The biaxial strain in the (0001) plane is varied until the volume per atom of Mg2AsI (R3m) equals 30.92 Å³ to within 0.10 Å³. Each run is a calculation with PBEsol in VASP. The set of admissible settings is restricted to -3, -1.5, 0, +1.5 and +3 %.

The search begins at 0 %, where the result is 31.21 Å³.

With the value too high, the relation that stretching a crystal usually gives it more volume determines the side on which to continue. The run at -1.5 % returns 30.60 Å³.

For the neighbouring settings -1.5 % and 0 %, the calculated values enclose the target of 30.92 Å³. Neither is within the tolerance, so the search closes without a result. The closest value, 31.21 Å³, belongs to 0 %, and a linear estimate places the target near -0.7 %.